The search asks which of 15 crystals of space group P3m1 that contain antimony has a mean nearest-neighbour distance of 2.767 Å, within 0.030 Å. The mean nearest-neighbour distance is calculated with PBEsol in VASP, one candidate at a time. Each candidate's mean atomic mass was already known, and these values are collected below.

| candidate | mean atomic mass (u) |
|---|---|
| BaCd2SbP | 103 |
| SrAl2CdSb | 75 |
| Ga4SbAsN2 | 63 |
| AlGaSb2N4 | 50 |
| In6SbAs4P | 95 |
| SiPbSb2 | 120 |
| AlGa2SbAs2 | 73 |
| B2SbN | 39 |
| AlB2Sb3 | 69 |
| AlIn5Sb3As3 | 99 |
| In6Sb2AsP3 | 92 |
| BaSiSb2 | 102 |
| CaGaAgSb2 | 92 |
| Ga3BiSbP | 95 |
| Sn2SbI | 122 |

In earlier results for crystals of space group P3m1 that contain antimony, a larger mean nearest-neighbour distance mostly appears together with a higher mean atomic mass, and the search used this relation to decide which candidates to calculate.

For B2SbN, the first crystal tried, the result is 1.780 Å.

Being below the target, this calls for a higher mean atomic mass. The next candidate is therefore BaSiSb2, whose mean atomic mass of 102 u leads to 2.765 Å.

That result matches the target of 2.767 Å, so this crystal is the one that was sought.